## Selection of crystals of space group P4/mmm that contain cobalt by mean nearest-neighbour distance

Calculations with PBE in VASP are used to search 15 crystals of space group P4/mmm that contain cobalt for a mean nearest-neighbour distance of 2.488 Å, within 0.006 Å. One candidate is calculated at a time. Known values of the mean atomic mass for the candidates are as follows.

| candidate | mean atomic mass (u) |
|---|---|
| YCoPb5 | 169.12 |
| Fe8Co7Pt | 65.90 |
| MnCo2Ni2Pt2Ru | 97.68 |
| Zn2Co6BN | 50.92 |
| InFeCo2 | 72.13 |
| TiAl2Co4W | 65.18 |
| Al2CoW | 74.18 |
| NbAlCo2 | 59.44 |
| CoNiSi2Ge2 | 53.18 |
| Co2NiIr | 92.19 |
| Fe8Co7Ni | 57.37 |
| MnCo7 | 58.43 |
| Fe8Co7Pd | 60.36 |
| CoRuSi2 | 54.04 |
| FeCo7 | 58.55 |

For crystals of space group P4/mmm that contain cobalt, earlier results indicate that the mean nearest-neighbour distance is mostly larger where the mean atomic mass is higher. This trend is used to select the next candidate.

The initial candidate is CoNiSi2Ge2, which gives 2.384 Å. The result lies below the target, so InFeCo2 is taken next because of its higher mean atomic mass of 72.13 u. It gives 2.536 Å. From a straight line through the previous two results, the target should lie at a mean atomic mass of about 66.15 u. The nearest remaining crystal, Fe8Co7Pt at 65.90 u, gives 2.469 Å. The results to date indicate that the sought crystal would have its mean atomic mass in the range 65.90 u to 72.13 u. This follows from the rule that directed the search. Of the candidates still untried, none falls within this range. The best result obtained was 2.469 Å, for Fe8Co7Pt.